We determine the strain along [001] under uniaxial stress for which the mean nearest-neighbour distance of MnFe2Ni5Pt4 (P4mm) equals 2.548 Å within 0.002 Å, and we do so by running PBEsol calculations in VASP. The calculations are possible at -3, -1.5, 0, +1.5 and +3 % and at no other setting.

We begin with a run at +3 %, which gives 2.555 Å. The current value is too high, and stretching a crystal usually moves its atoms apart. The next setting is therefore 0 %. It returns 2.538 Å. The last two runs suggest, by a straight line, that the target lies at about +1.8 %. We therefore run at +1.5 %, the closest available choice, and get 2.549 Å. Since the value is within the tolerance, the search ends.

To keep track of the steps, the table below sets out every run in the order in which it happens.

| strain (%) | mean nearest-neighbour distance (Å) |
|---|---|
| 3 | 2.555 |
| 0 | 2.538 |
| 1.5 | 2.549 |